# Finding the strain along [110] under uniaxial stress at which HfO2 (P4_2/nmc) reaches a target volume per atom

The volume per atom of HfO2 (P4_2/nmc) is to be brought to 10.663 Å³, within 0.010 Å³, by choosing the strain along [110] under uniaxial stress. The calculations use CP2K 2026.2 with PBEsol. Calculations can be done at -1, 0, +1 and +2 % and at no other setting.

The first value, obtained at −1 %, is 10.634 Å³.

It is known that stretching a crystal usually gives it more volume. With the current value too low, the search continues at 0 %, which yields 10.698 Å³.

The neighbouring settings −1 % and 0 % give results on either side of 10.663 Å³, but neither lies within the tolerance. The closer of the two is −1 %, with 10.634 Å³. A straight line between the two results reaches 10.663 Å³ at about −0.5 %.